For Sr2MgB2O6 (C2/m), I searched for the biaxial strain in the (010) plane that brings the minimum direct gap to 4.54 eV ± 0.02 eV. All runs used PBE in VASP 6.6.1. The available settings are limited to -1.5, -0.75, 0, +0.75 and +1.5 %, and I have no runs at any other value.

The first run, at 0 %, gave 4.59 eV. With the value too high and only one run done, I chose +1.5 % as a probe. It gave 4.42 eV. The linear estimate from the two latest runs is +0.44 %. Taking the nearest setting, +0.75 %, I obtained 4.51 eV. I found no setting that gives 4.54 eV within the tolerance. The settings 0 % and +0.75 % are adjacent, and their results lie on either side of the target without reaching it. Of the two, +0.75 % comes closest with 4.51 eV. Interpolating linearly, the target would be reached at about +0.47 %.